For HfC (P6_3/mmc), the question is which thickness of a film with (0001) faces yields a minimum direct gap of 0.927 eV, within 0.030 eV. The answer is sought through PBEsol calculations performed with PySCF 2.15.1. All calculations start from geometries previously relaxed with PBE. The runs were restricted to 4.6, 7, 9.3 and 11.6 Å, and no other settings can be evaluated.

A first calculation is made at 9.3 Å, with the result 0.488 eV. The value falls short of the target, and one run alone does not indicate the direction of change. A second run at 4.6 Å yields 0.983 eV.

As 4.6 Å and 9.3 Å bracket the target, the search continues at 7 Å, which lies between them. The value there is 0.909 eV. This lies within the tolerance, and the search ends here.